Find the strain along [010] under uniaxial stress for which the volume per atom of TiPt3Si3Ge (Pm) is 15.549 Å³, to within 0.009 Å³. The volume per atom comes from MACE-MPA-0 calculations in MACE 0.3.16. The available settings are -2, -1, 0, +1 and +2 %. There are no runs at any other setting.

We start at 0 %. That gives 15.641 Å³. The value so far is too high. Since stretching a crystal usually gives it more volume, the next setting to try is -2 %, on the side that this points to. It gives 15.548 Å³. This lies within the tolerance of the target, and the search is done.